To find which of 12 crystals with the half-Heusler structure that contain platinum reaches a transverse speed of sound of 2.0 km/s (within 0.1 km/s), I ran PBEsol in Quantum ESPRESSO on one candidate after another. Here are the candidates with their known mean atomic mass:

```
candidate  mean atomic mass (u)
HfPtSi                      134
TaAlPt                      134
TaInPt                      164
TiPtSi                       90
HfPtGe                      149
YPtSb                       135
ZrPtSi                      105
NbGaPt                      119
NbInPt                      134
CdPtPb                      172
NbTlPt                      164
ScPtSb                      121
```

For crystals with the half-Heusler structure that contain platinum, earlier results show that those with a higher mean atomic mass mostly have a lower transverse speed of sound, so I used that to guide the choice.

I started with ScPtSb, which gives 2.5 km/s. This is too high, so a crystal with a higher mean atomic mass is next: HfPtGe, with 149 u. It gives 2.3 km/s. Since the value is too high, the next choice is NbTlPt, whose mean atomic mass is higher at 164 u. The result is 2.0 km/s. This crystal is the one I was searching for.